Dependence of the distance to the site's neighbours of ZnSiO3 (Imm2) on share of O replaced by N

For ZnSiO3 (Imm2), the share of O replaced by N is sought that gives a distance to the site's neighbours of 1.813 Å to within 0.001 Å. Each setting is evaluated with PBEsol in the unnamed plane-wave code. Calculations are available only at 0, 5.56, 8.33 and 16.67 %, so the question can be answered only for these settings.

The search begins at 5.56 %, where the result is 1.803 Å. This is below the target, and a single run does not show in which direction to move, so a second run is made at 0 %. It gives 1.792 Å. From a straight line through the latest two points, the target is expected at about 10.6 %. The next run therefore uses 8.33 %, the closest available setting, and yields 1.806 Å. Further along in the same direction, at 16.67 %, the calculation gives 1.814 Å, as the previous step was too short. In total four runs were needed, as this result falls within the tolerance. An interpolation between the calculated points places exactly 1.813 Å at about 15.63 %.